One candidate at a time, calculations with MACE-MPA-0 in MACE 0.3.16 determine the Young's modulus until one of 11 crystals of space group I4_1/a gives 42.95 GPa within 5.00 GPa. Earlier calculations give the mean nearest-neighbour distance of each candidate, as the following table lists.

```
candidate  mean nearest-neighbour distance (Å)
ZrCo2H4                                 1.7046
Au2PbO4                                 2.1221
SrWS4                                   2.3582
BaTeO4                                  2.0102
ZrNb2H4                                 1.9913
NbO2                                    1.9834
K2Si2O5                                 1.8367
NbAlO4                                  1.8370
CeAsO4                                  1.8583
ScAsO4                                  1.8113
In4Au                                   2.9068
```

The search relies on a trend from earlier results for crystals of space group I4_1/a: where the mean nearest-neighbour distance is larger, the Young's modulus is mostly lower.

A calculation for NbO2, the first candidate, gives a Young's modulus of 184.88 GPa.

That is too high, so the next candidate has a larger mean nearest-neighbour distance: SrWS4, with a mean nearest-neighbour distance of 2.3582 Å. It gives 40.75 GPa.

This crystal meets the target of 42.95 GPa, so no further candidate follows.